Consider 9 sheets that contain bismuth. Using PBEsol in Quantum ESPRESSO, we calculate the effective hole mass candidate by candidate until one reaches 1.063 mₑ within 0.070 mₑ.

We start from what earlier calculations have already established, namely the minimum direct gap of each candidate, given in the table that follows.

```
candidate	minimum direct gap (eV)
LiBiBr4	2.7
NaBiCl4	3.0
GeSnBi4Te8	1.0
KBiCl4	2.8
HgBiSe2S	0.8
BiSBr	1.9
LiBiCl4	3.1
GeSnBi4S8	0.9
GeSnBi4Se8	0.9
```

Earlier results for sheets that contain bismuth show that those with a larger minimum direct gap mostly have a larger effective hole mass, and we use this to guide the choice among the candidates.

First we calculate LiBiCl4 and obtain an effective hole mass of 1.135 mₑ.

Since the result is too high, we choose NaBiCl4, whose minimum direct gap of 3.0 eV is smaller. The calculation gives 2.295 mₑ.

With NaBiCl4 the value moved the wrong way, which shows that the minimum direct gap is not the only thing that matters. We carry on. We are above the target and therefore move to a smaller minimum direct gap. For BiSBr, at 1.9 eV, we find 0.812 mₑ.

We are below the target and therefore move to a larger minimum direct gap. For LiBiBr4, at 2.7 eV, we find 1.067 mₑ.

The result meets the condition, so this is the crystal sought, found after four runs.